The search covers 11 crystals that contain molybdenum, looking for one with a maximum zone-centre phonon frequency without LO shift of 336.6 cm⁻¹, within 20.0 cm⁻¹. Each candidate is calculated separately with LDA in SIESTA 5.4.2.

Each candidate's bulk modulus has been calculated before. The values are as follows.

```
candidate          bulk modulus (GPa)
MoTeSe (R3m)                     55.3
MoC (zinc blende)               265.4
TaMoS4 (Pmmn)                    67.2
MoSiC2 (P-4m2)                  222.7
NbMo (CsCl type)                250.3
WMoTe4 (Pmma)                    52.1
ZrMoN2 (P-3m1)                  316.1
WMoTe2Se2 (P-6m2)                56.8
PtMoTe4 (P-6m2)                  50.7
TiMoN2 (P-3m1)                  359.2
ReMoO6 (P4/mmm)                 257.4
```

Earlier results for crystals that contain molybdenum show that those with a higher bulk modulus mostly have a higher maximum zone-centre phonon frequency without LO shift. This guides the choice of the next candidate.

The first candidate is TaMoS4, with a maximum zone-centre phonon frequency without LO shift of 423.1 cm⁻¹. The result is too high. Aiming lower, we pick a candidate with a lower bulk modulus, namely PtMoTe4 with 50.7 GPa, and obtain 269.6 cm⁻¹. The result lies below the target. We move to a crystal with a higher bulk modulus, WMoTe2Se2 (56.8 GPa), and get 337.4 cm⁻¹. This is the crystal the search was looking for, found after three runs.